## A crystal with the target maximum zone-centre phonon frequency without LO shift among crystals that contain tantalum

Among 11 crystals that contain tantalum, I searched for one with a maximum zone-centre phonon frequency without LO shift of 249.1 cm⁻¹, to within 20.0 cm⁻¹, calculating candidates one by one with r2SCAN+D3(BJ)-ATM in the unnamed plane-wave code.

Below are the candidates with their known mean atomic mass.

```json
[
  {"candidate": "LiTaSe3", "structure": "R3c", "mean atomic mass (u)": 84.96},
  {"candidate": "TaPO4", "structure": "Cmcm", "mean atomic mass (u)": 45.99},
  {"candidate": "Ba2LaTaO6", "structure": "R-3", "mean atomic mass (u)": 69.05},
  {"candidate": "Ta2S5", "structure": "C2/c", "mean atomic mass (u)": 74.60},
  {"candidate": "TaAsBr8", "structure": "P2/m", "mean atomic mass (u)": 89.51},
  {"candidate": "Ba2TaAlO6", "structure": "Fm-3m", "mean atomic mass (u)": 57.86},
  {"candidate": "Sr2TaAlO6", "structure": "Fm-3m", "mean atomic mass (u)": 47.92},
  {"candidate": "KTaO3", "structure": "cubic perovskite", "mean atomic mass (u)": 53.61},
  {"candidate": "CsTaO3", "structure": "cubic perovskite", "mean atomic mass (u)": 72.37},
  {"candidate": "TaCuAg2Te4", "structure": "P-42m", "mean atomic mass (u)": 121.33},
  {"candidate": "TaMoS4", "structure": "P-6m2", "mean atomic mass (u)": 67.52}
]
```

In earlier results for crystals that contain tantalum, the mean atomic mass and the maximum zone-centre phonon frequency without LO shift mostly move in opposite directions, with a higher mean atomic mass usually meaning a lower maximum zone-centre phonon frequency without LO shift. This guides my choice.

I start with Sr2TaAlO6, which gives 875.5 cm⁻¹. The result is too high. Next is TaAsBr8, whose mean atomic mass is higher at 89.51 u, and it gives 251.8 cm⁻¹. I stopped here, since this crystal fits the target of 249.1 cm⁻¹.